**Screening crystals of three elements by density**

We want a crystal with a density of 5.8 g/cm³, within 0.3 g/cm³, from a list of 10 crystals of three elements. Method: MACE-MPA-0, program: MACE, one candidate per run.

Here is the mean atomic mass for every candidate, known before the search:

```
candidate  structure  mean atomic mass (u)
B3Sb2As        I-4m2                  58.5
TaAl3Ru2        P4mm                  77.3
Ta3NbS10        Pmm2                  68.3
Sc3InN4       I4/mmm                  38.2
Al2Cu3Rh3       R-3m                  69.2
RuWGe2       Heusler                 107.5
CsAg3S2         C2/m                  86.8
Co2Rh2Ru      I4/mmm                  85.0
Ta3WN4          Imm2                  97.8
Nb2CuRu       P4/mmm                  87.6
```

Earlier results for crystals of three elements show that those with a higher mean atomic mass mostly have a higher density, which helps pick the next candidate. Starting with TaAl3Ru2: 8.8 g/cm³. Too high, so we chose B3Sb2As, with a lower mean atomic mass of 58.5 u. It gives 5.7 g/cm³. That matches 5.8 g/cm³ within the tolerance, so this is our crystal.